The task is to find the biaxial strain in the (001) plane at which the maximum zone-centre phonon frequency without LO shift of AlCoAg (I4mm) reaches 257.00 cm⁻¹, within 0.60 cm⁻¹. This is answered by calculations with MACE-MPA-0 in MACE 0.3.16. Runs are possible at 0, +1.5, +3 and +4.5 %, and at no intermediate or other setting.

A first run is made at 0 %. It gives 268.87 cm⁻¹.

The first run, at the extreme setting, gave a value that was too high, which leaves only one direction open. The run at +3 % comes next and yields 262.15 cm⁻¹.

A linear estimate from the last two results places the target at about +5.3 %. The closest setting available, +4.5 %, gives 256.88 cm⁻¹.

This is within the tolerance, and the search ends here.